This search aims to identify, among 12 sheets that contain chromium, one whose band gap equals 0.67 eV within 0.04 eV. The band gap of each candidate is computed individually with rVV10 in the unnamed plane-wave code. Values of the mean nearest-neighbour distance from earlier calculations are available for all candidates and are collected below.

```
candidate                        form  mean nearest-neighbour distance (Å)
VCr2Te4Se2                   2 layers                                2.596
CrSe2         turned 180°, Se over Se                                2.510
MnCrAl2Cl4O4             single layer                                2.050
CrW2MoO12                single layer                                1.750
Cr2SiGeSe6                   2 layers                                2.411
CrCl3                    single layer                                2.368
CrGa2S4                  single layer                                2.329
CrTe2                        4 layers                                2.723
Cr3InCl4O4                   2 layers                                2.150
VCrP2Se8                 single layer                                2.310
CrSBr                        2 layers                                2.451
CrClO                        2 layers                                2.111
```

In earlier results for sheets that contain chromium, the mean nearest-neighbour distances and band gaps mostly move in opposite directions: a larger mean nearest-neighbour distance goes with a smaller band gap. The search draws on this.

The search starts with CrSe2, for which the calculation gives 0.00 eV. The result lies below the target. Moving to a smaller mean nearest-neighbour distance, the next candidate is Cr3InCl4O4 (2.150 Å), which gives 0.67 eV. This lies within the tolerance, and the crystal is accordingly the one being looked for.